## Tuning the lattice parameter c of NaCoF4 (Cmmm) by share of F replaced by O

At what share of F replaced by O does NaCoF4 (Cmmm) have a lattice parameter c of 3.1389 Å, within 0.0007 Å? Calculations with PET-OMat-S in UPET 0.3.1 answer this. Of all possible settings, only 0, 6.25, 12.5 and 25 % are covered by calculations.

At 25 %, the starting point, the result is 3.1319 Å. Too low a value at the very first setting, which lies at one end of the range, leaves settings on one side only. Of these, 12.5 % is tried next and gives 3.1389 Å. That result meets the target of 3.1389 Å within the tolerance, so no further runs are needed.